# Screening crystals that contain tin for a target density

Using PBEsol in the unnamed plane-wave code, we calculate the density of 11 crystals that contain tin in sequence until one reaches 4.90 g/cm³ within 0.20 g/cm³. Known values of mean atomic mass for the candidates are as follows.

```
candidate          mean atomic mass (u)
CoAgSn2 (Pmn2_1)                    101
InAg2Sn (P3m1)                      112
LiAg2Sn (Heusler)                    85
BaMn2Sn2 (I4/mmm)                    97
NiCu2SnS4 (I-4)                      54
CoIr2Sn3 (Cmmm)                     133
Si3Ge3SnC (Amm2)                     54
AgAuSn6Bi2 (C2)                     144
LiAgAuSn (F-43m)                    108
HfSnS4 (Imma)                        71
CuAgSn8 (C222)                      112
```

Guided by earlier results for crystals that contain tin, in which the density is mostly higher where the mean atomic mass is higher, the search proceeds accordingly. For LiAg2Sn, the first candidate, the density comes out as 8.06 g/cm³. Too high: the next candidate needs a lower mean atomic mass. NiCu2SnS4, at 54 u, yields 4.89 g/cm³. This is the crystal sought, and the search ends after two runs.